**Hf2NbVC4 (Pmmm): setting the mean nearest-neighbour distance by way of the biaxial strain in the (001) plane**

For Hf2NbVC4 (Pmmm), where does the mean nearest-neighbour distance hit 2.214 Å, to within 0.002 Å, as we vary the biaxial strain in the (001) plane? We find out with MACE-MPA-0 in MACE. Keep in mind, though, that runs are possible at -3, -2, -1 and 0 % and nowhere in between.

First we try 0 %. That gives 2.225 Å. The value so far is too high, and since stretching a crystal usually moves its atoms apart, the next setting to try is -2 %, which gives 2.199 Å. A straight line through the last two runs reaches the target at about -0.8 %. The nearest setting we can use is -1 %, and it gives 2.214 Å. So we have hit the target of 2.214 Å within the tolerance, and it took three runs in total.

To keep track of everything, the table below collects every run described above, in the order it was made.

```
strain (%)  mean nearest-neighbour distance (Å)
0                                         2.225
-2                                        2.199
-1                                        2.214
```